This page records a search for the biaxial strain in the (110) plane that brings the effective hole mass of TiO2 (rutile) to 3.24 mₑ (tolerance 0.04 mₑ), using PBEsol in GPAW. Structure relaxation was done earlier with PBE, and I kept those structures here. I have -1.2, 0, +1.2 and +2.4 % to choose from when setting up runs, and nothing in between.

At 0 % the result is 3.50 mₑ. Too high so far. With only one point the direction is unclear, so the second run is at +2.4 %, giving 3.06 mₑ. The linear estimate from the last two points is about +1.4 %. I ran the closest available setting, +1.2 %, and got 3.26 mₑ. That is within the tolerance, so the search ends here.